This section traces a search for the share of S replaced by Te at which the lattice parameter b of MgCdS2 (Cm) equals 4.20 Å, within 0.03 Å, based on HSE06 calculations performed in the unnamed plane-wave code. It should be kept in mind that the calculations were restricted to 0, 25, 50, 75 and 100 %.

The search opens with a run at 50 %, which gives 4.35 Å. This is too high, and a single run does not show which way to go, so a second run is made at 75 %. It gives 4.47 Å. The last two runs, joined by a straight line, point to roughly 19 %. At 25 %, the closest setting available, the value is 4.22 Å. That result is close enough to the target, so no further runs are needed. In total the search took three runs.